Which of 12 crystals that contain sulfur has an effective electron mass of 0.64 mₑ, within 0.01 mₑ? The effective electron mass is calculated with optB88-vdW in CP2K, one candidate at a time. The crystal structures were relaxed beforehand with r2SCAN+D3(BJ). Earlier calculations provide the band gap of all candidates. They are listed here.

| candidate | structure | band gap (eV) |
|---|---|---|
| Sb2S2O | C2/m | 1.183 |
| HfS2 | CdI2 type | 1.120 |
| W3Se2S4 | Cm | 0.989 |
| HfSn2SeS5 | P3m1 | 0.726 |
| W2TeSe2S | Cm | 0.831 |
| VReMo2S8 | Imm2 | 0.555 |
| W3MoTe2S6 | Pm | 0.661 |
| Zr2HfS6 | P-3m1 | 0.904 |
| Zr2PtSnS8 | C2/m | 0.696 |
| ZrHfSn2S8 | Pm | 0.970 |
| WMo3Se2S6 | Imm2 | 0.693 |
| HfSnS4 | P-3m1 | 1.079 |

Among crystals that contain sulfur, a larger band gap has mostly gone with a smaller effective electron mass in earlier results. The search uses this to pick the next candidate.

First, W3Se2S4 is calculated: 0.58 mₑ.

The target lies above this value, so Zr2HfS6, at a smaller band gap of 0.904 eV, is calculated next: 0.65 mₑ.

This crystal meets the target of 0.64 mₑ, so the search stops here.